### A search among crystals of space group Fd-3m that contain oxygen for a chosen lattice parameter a

Among 9 crystals of space group Fd-3m that contain oxygen, we look for a lattice parameter a of 9.14 Å, within 0.06 Å. Calculations with SevenNet-0 in SevenNet test the candidates one after another. We already have the mean atomic mass for all candidates:

| candidate | mean atomic mass (u) |
|---|---|
| Sc2Zr2O7 | 35 |
| Ca2Ta2O7 | 50 |
| LiTe2O6 | 40 |
| CuO2 | 32 |
| CaMgO2 | 24 |
| Lu2Ti2O7 | 51 |
| Y2Hf2O7 | 59 |
| Sn2Bi2O7 | 70 |
| Os2Bi2O7 | 83 |

Earlier results for crystals of space group Fd-3m that contain oxygen show a trend. Those with a higher mean atomic mass mostly have a larger lattice parameter a. This guides the choice.

First up: Y2Hf2O7, with a lattice parameter a of 10.52 Å. Above target, so the search turns to a lower mean atomic mass. CaMgO2 has 24 u and gives 9.13 Å. This is within the tolerance. It is the crystal we were looking for.